# ZnO (wurtzite): reaching a target density by varying the biaxial strain in the (0001) plane

Which biaxial strain in the (0001) plane gives ZnO (wurtzite) a density of 5.53 g/cm³? A result within 0.01 g/cm³ counts as a hit. Runs are made with PW91 in SIESTA 5.4.2. The runs are limited to -0.75, 0, +0.75 and +1.5 %.

We start at -0.75 %. The result is 5.57 g/cm³. So far the result is too high. Since stretching a crystal usually lowers its density, we move to +0.75 %. The result is 5.48 g/cm³. The last two runs give a linear estimate of about -0.08 %. The nearest available setting is 0 %. There we get 5.53 g/cm³. This value is close enough to the target. No further runs are needed.